**Selection of a crystal with a given band gap from crystals that contain cadmium**

The question is which of 15 crystals that contain cadmium has a band gap equal to 1.44 eV to within 0.10 eV. Candidates are calculated one after another with vdW-DF-C09, using SIESTA. Candidates and their known mean atomic mass:

```
candidate     structure  mean atomic mass (u)
MgZnCd2Te4           Cm                103.11
CdS                Cmcm                 72.23
CdSn4S5          I4/mmm                 74.75
CdZnS2             P3m1                 60.48
Cd4TeS3            P3m1                 84.18
Ti2Cd            I4/mmm                 69.38
CdSe        zinc blende                 95.69
CdTiO3           I4/mcm                 41.65
CaCdC2O6            R-3                 27.25
TiCd             P4/nmm                 80.14
Mg6ZnCdO8          P2/m                 28.23
CdP2             Pna2_1                 58.12
CdSe          rock salt                 95.69
Y2Mg3Cd5           Amm2                 81.28
Mg4CdS5           I-4m2                 36.99
```

Earlier results for crystals that contain cadmium show that those with a higher mean atomic mass mostly have a smaller band gap. This guides the choice of candidates.

For CdSn4S5, the first crystal calculated, the band gap comes out as 0.00 eV.

To raise the result, CdTiO3 is chosen, whose mean atomic mass is lower (41.65 u). Its value is 1.79 eV.

Above target. Selecting a higher mean atomic mass: CdP2, mean atomic mass 58.12 u, result 1.41 eV.

The result agrees with the target of 1.44 eV within the tolerance. This crystal is therefore the one sought, found after three runs.